Search over strain along [010] under uniaxial stress for a chosen uniaxial stress of ZrTiTa2Si4 (Pmm2)

The uniaxial stress of ZrTiTa2Si4 (Pmm2) was to be brought to 0.75 GPa, within 0.20 GPa, by choosing the strain along [010] under uniaxial stress. Each run used PBE in VASP. Runs were possible only at -1.5, -0.75, +0.75 and +1.5 %.

A first calculation at +1.5 % returned 1.54 GPa.

The last value came out too high. As more stretching needs more tensile stress, the appropriate side was clear, and +0.75 % produced 0.88 GPa.

That met the target of 0.75 GPa within the tolerance, which closed the search.